Here it is shown how the biaxial strain in the (0001) plane can be found at which the density of HfTiS4 (P-3m1) equals 4.78 g/cm³ to within 0.01 g/cm³. Each run is a calculation with PET-OMat-S+D3(BJ) in UPET 0.3.1. Runs are restricted to a fixed set of settings, namely -2, -1, 0, +1 and +2 %.

The first run is made at 0 %, and a value of 4.92 g/cm³ is obtained.

A value that is too high has been obtained. As stretching a crystal usually lowers its density, the next run is made at +2 %. This run yields 4.78 g/cm³.

The target is therefore met within the tolerance, and the search ends here after two runs.